For GeO2 (rutile), the question is which thickness of a film with (100) faces yields an electron affinity of 6.445 eV, within 0.030 eV. The answer is sought through RPBE calculations performed with PySCF. The geometries were not optimised in these runs but taken from relaxations performed with PBE. Results can be obtained at 4.5, 6.7, 8.9 and 11.2 Å. Intermediate or additional settings are not available.

At 11.2 Å, the initial calculation yields 6.563 eV.

An extreme setting was used for the first run, and the resulting value exceeded the target. The remaining settings all lie on one side of it. Of these, 6.7 Å came next and gave 6.272 eV.

With the target bracketed by 6.7 Å and 11.2 Å, a setting in between, 8.9 Å, is chosen. The result is 6.441 eV.

With this result inside the tolerance, the search stops.

All runs are summarised in the following table in chronological order.

| thickness (Å) | electron affinity (eV) |
|---|---|
| 11.2 | 6.563 |
| 6.7 | 6.272 |
| 8.9 | 6.441 |